The aim of this part of the work was to locate the pressure for which the bulk modulus of ZnS (zinc blende) equals 120 GPa within a tolerance of 2 GPa. The calculations were carried out with PBEsol in VASP. Since runs are possible only at 0, 2.5, 5, 7.5 and 10 GPa, the answer is restricted to these values.

We began at 5 GPa, where the calculation yields 101 GPa. The result lies below the target. Because one run alone does not indicate the direction of change, we carried out a second calculation at 0 GPa, which yields 79 GPa. The straight line defined by the last two results crosses the target at approximately 9.3 GPa, so the next run was made at 10 GPa, the nearest available setting. It yields 121 GPa. This is close enough to the target of 120 GPa to fall within the tolerance, which ended the search.

A complete record of the runs discussed above is given in the table that follows, in the order of their execution.

```
pressure (GPa)  bulk modulus (GPa)
5                              101
0                               79
10                             121
```